Here we search for the strain along [001] under uniaxial stress at which the density of WSiGe (Cm) equals 10.792 g/cm³ to within 0.009 g/cm³, using PET-OMat-S in UPET. Calculations are only available at the following settings: -1.6, -0.8, 0, +0.8 and +1.6 %.

We start at 0 %, which gives 10.838 g/cm³.

So far the result is too high. We know that stretching a crystal usually lowers its density, and that points the search toward +0.8 %. The run with +0.8 % gave 10.787 g/cm³. With that, the result is within the tolerance and the search is done.